The question here is which biaxial strain in the (001) plane gives AlGa4As4P (Cm) a mean nearest-neighbour distance of 2.4335 Å, within 0.0010 Å. I calculated it with PET-OMat-S+D3(BJ) in UPET 0.3.1. Runs are possible at 0, +0.75, +1.5 and +2.25 % and at no other settings.

At +1.5 % the result is 2.4312 Å. The result so far is too low. Since stretching a crystal usually moves its atoms apart, I moved to +2.25 %, which gives 2.4366 Å. Result of the search: no setting fits. 2.4335 Å falls between the results for the neighbouring settings +1.5 % and +2.25 %, outside the tolerance of both. Closest is +1.5 % (2.4312 Å). A straight line through the two results crosses the target at about +1.82 %.